We look for the biaxial strain in the (100) plane that brings the strain normal to the plane of MgZnO2 (P-4m2) to 1.2 %, within 0.2 %, using PBE+rVV10L calculations in VASP 6.6.1. We can compute the crystal only at -2, -1, +1 and +2 %.

The first run, at +1 %, gives -0.8 %.
The value so far is too low. Since a crystal that is stretched in a plane usually gets thinner across it, the next run moves to -1 %, which gives 0.9 %.
The change moved the result toward the target but not all the way. A run at -2 % gives 1.8 %.
No setting meets the target. The neighbours -2 % and -1 % bracket 1.2 %, but both miss it by more than the tolerance allows. Of the two, -1 % comes closest with 0.9 %, and a straight line between them crosses the target near -1.3 %.